Finding the pressure that gives CaS (rock salt) its wanted linear thermal expansion coefficient at 300 K

For CaS (rock salt), we search for the pressure that brings the linear thermal expansion coefficient at 300 K to 11.3 ×10⁻⁶/K, within 0.1 ×10⁻⁶/K. Each run uses PBEsol in VASP. The available runs use 0, 1, 2, 3 and 4 GPa, and nothing lies in between.

We start at 0 GPa and obtain 13.4 ×10⁻⁶/K. The search starts at the end of the available range, but the value there is too high. As a result, every remaining candidate lies on one side, and 1 GPa comes next. It yields 12.4 ×10⁻⁶/K. From a straight line through the last two points, the target lies at about 2.1 GPa. The nearest setting, 2 GPa, gives 11.6 ×10⁻⁶/K. The direction is right, the step too small. At 3 GPa, further along, we obtain 10.9 ×10⁻⁶/K. The search ends without a setting that fits. The results for the neighbours 2 GPa and 3 GPa enclose the target of 11.3 ×10⁻⁶/K, but each misses it by more than the tolerance. The best available choice is 2 GPa, which gives 11.6 ×10⁻⁶/K, while a straight line between the two points reaches 11.3 ×10⁻⁶/K at about 2.4 GPa.